# Picking a crystal from crystals that contain bismuth by its Debye temperature

Goal: find which of 11 crystals that contain bismuth comes to a Debye temperature of 259.98 K, within 7.00 K. I ran PET-OMat-S+D3(BJ) in UPET, one candidate after another.

The volume per atom of each candidate is already known from earlier calculations, and I list it in the table below.

| candidate | structure | volume per atom (Å³) |
|---|---|---|
| Mg3Bi2 | P-3m1 | 27.2 |
| Cs5Sr2Bi2Sb | I4mm | 49.4 |
| SrBiClO2 | Cmcm | 20.0 |
| TiCoBi | half-Heusler | 17.6 |
| Bi3SbTe5S | Cm | 32.3 |
| Ag2BiAsS4 | C2/m | 19.9 |
| TaNbBi2 | C2 | 22.5 |
| Cs5Sr2BiSb2 | I4mm | 48.6 |
| Ag2BiPS4 | C2/m | 19.2 |
| Ga12BiSb2As3P6 | P1 | 23.1 |
| NaBeBi | P6_3/mmc | 23.5 |

The choice follows a trend seen earlier among crystals that contain bismuth, where a larger volume per atom mostly goes with a lower Debye temperature. I began with Bi3SbTe5S and got 161.28 K. To bring the value up I chose TiCoBi, with a smaller volume per atom (17.6 Å³). It gives 328.44 K. The linear estimate from the last two points gives a volume per atom of about 23.6 Å³. Of the remaining crystals, NaBeBi comes closest at 23.5 Å³, with 258.25 K. This is the crystal I was looking for, so the search ends here.